For ZrTiSe4 (single layer), we look for the share of Se replaced by Te that gives a density of states near the Fermi level of 0.336 states/eV per atom (within 0.010 states/eV per atom). Calculations with r2SCAN+SOC in the unnamed plane-wave code will tell us. Keep in mind where the structures come from. They were relaxed earlier with PBE. Our choice is limited to 0, 25, 50, 75 and 100 %. Any other setting is outside what we can compute.

First try: 25 %. This gives 0.208 states/eV per atom. The result lies below the target. One run gives no direction, so we test 0 %. That gives 0.132 states/eV per atom. A linear estimate gives about 67 %. We pick 75 %, the closest available setting. The run gives 0.304 states/eV per atom. Fit a straight line to the last two points. The target falls at roughly 89 %. So we run at 100 %, the nearest setting. We get 0.336 states/eV per atom. That meets the tolerance. No further runs are needed.